8 crystals that contain sodium are candidates. Goal: elastic constant C44 6 GPa within 1 GPa. The elastic constant C44 of each is computed in turn with PBE in Quantum ESPRESSO 7.5. The table below lists the mean nearest-neighbour distance of every candidate, taken from earlier calculations.

\begin{tabular}{lr}
\hline
candidate & mean nearest-neighbour distance (Å) \\
\hline
NaBr (rock salt) & 3.020 \\
NaNbO2 (P6\_3/mmc) & 2.210 \\
NaNbS2 (P6\_3/mmc) & 2.589 \\
NaLaPI (P4/mmm) & 3.024 \\
NaI (rock salt) & 3.267 \\
NaCl (rock salt) & 2.851 \\
NaF (rock salt) & 2.358 \\
NaNbO3 (R3c) & 2.001 \\
\hline
\end{tabular}

The choice relies on earlier results for crystals that contain sodium: where the mean nearest-neighbour distance is larger, the elastic constant C44 is mostly lower. The search begins with NaNbO3, which gives 33 GPa. Too high. Next is NaNbS2, with the larger mean nearest-neighbour distance of 2.589 Å, giving 40 GPa. NaNbS2 moves the value away from the target. The rule of thumb fails here, and mean nearest-neighbour distance is not the only factor. The search continues. A candidate with a larger mean nearest-neighbour distance should bring the value down. The next one is NaI, whose mean nearest-neighbour distance is 3.267 Å, and it gives 7 GPa. This crystal matches the target of 6 GPa. The search ends after three runs.